**Selection of a crystal by maximum zone-centre phonon frequency without LO shift from crystals of two elements**

Among 13 crystals of two elements, one with a maximum zone-centre phonon frequency without LO shift of 775.06 cm⁻¹, within 20.00 cm⁻¹, is sought. The maximum zone-centre phonon frequency without LO shift is calculated for one candidate after another with PBEsol in Quantum ESPRESSO 7.5. Each candidate is listed below with its mean atomic mass, known in advance.

<table>
<tr><th>candidate</th><th>structure</th><th>mean atomic mass (u)</th></tr>
<tr><td>CO2</td><td>P4_12_12</td><td>15</td></tr>
<tr><td>Cu2Pt</td><td>Immm</td><td>107</td></tr>
<tr><td>Mg3Pd</td><td>Cu3Au type</td><td>45</td></tr>
<tr><td>PbO2</td><td>Pbcn</td><td>80</td></tr>
<tr><td>NaO</td><td>P6_3/mmc</td><td>19</td></tr>
<tr><td>Al2Mo</td><td>antifluorite</td><td>50</td></tr>
<tr><td>NiH</td><td>rock salt</td><td>30</td></tr>
<tr><td>VRh</td><td>P4/mmm</td><td>77</td></tr>
<tr><td>AlPt</td><td>P2_13</td><td>111</td></tr>
<tr><td>AgMo</td><td>Pmma</td><td>102</td></tr>
<tr><td>LiTl</td><td>CsCl type</td><td>106</td></tr>
<tr><td>Ni2Si</td><td>antifluorite</td><td>48</td></tr>
<tr><td>WSe3</td><td>ReO3 type</td><td>105</td></tr>
</table>

Earlier results for crystals of two elements indicate that a higher mean atomic mass mostly comes with a lower maximum zone-centre phonon frequency without LO shift, and the candidates are chosen with this in mind.

For AgMo, taken first, the maximum zone-centre phonon frequency without LO shift is found to be 208.45 cm⁻¹. Too low a value is obtained, so the search moves to a lower mean atomic mass. For NiH, with 30 u, the result is 613.65 cm⁻¹. The result falls short of the target, and a candidate with a lower mean atomic mass is therefore chosen, namely CO2 (15 u). It yields 1238.54 cm⁻¹. The last two results, joined by a straight line, suggest a mean atomic mass of about 26 u. Among those left, NaO (19 u) is closest, and it gives 785.44 cm⁻¹. The target value of 775.06 cm⁻¹ is reached with this crystal, after four runs in total.